### Which of the crystals of space group R3m that contain arsenic meets a target maximum zone-centre phonon frequency without LO shift

Among 13 crystals of space group R3m that contain arsenic, one with a maximum zone-centre phonon frequency without LO shift of 275 cm⁻¹ within 7 cm⁻¹ is the goal. We compute the maximum zone-centre phonon frequency without LO shift candidate by candidate with PET-OMat-S in UPET.

The known mean atomic mass of the candidates is collected in the following table.

| candidate | mean atomic mass (u) |
|---|---|
| Al3Ga4As7 | 63.2 |
| MgRuAs2 | 68.8 |
| Al2Ga3As5 | 63.8 |
| InBAsP | 57.9 |
| GaIn6As6P | 88.5 |
| Ga2In5As3P4 | 75.9 |
| AlGa4Sb2As3 | 77.4 |
| GaIn3Sb2As2 | 100.9 |
| CaAl4As4Se | 52.7 |
| In7As6P | 91.7 |
| Al5Sb2As2P | 55.9 |
| GaIn3SbAs3 | 95.1 |
| Al4GaSb2As3 | 64.6 |

Earlier results indicate that, within crystals of space group R3m that contain arsenic, the maximum zone-centre phonon frequency without LO shift is mostly lower where the mean atomic mass is higher. This trend guides the selection. The first candidate is CaAl4As4Se, and its maximum zone-centre phonon frequency without LO shift is 384 cm⁻¹. The value lies above the target, and MgRuAs2, with a higher mean atomic mass of 68.8 u, comes next. The calculation yields 271 cm⁻¹. With this result, the search has found the crystal it looks for.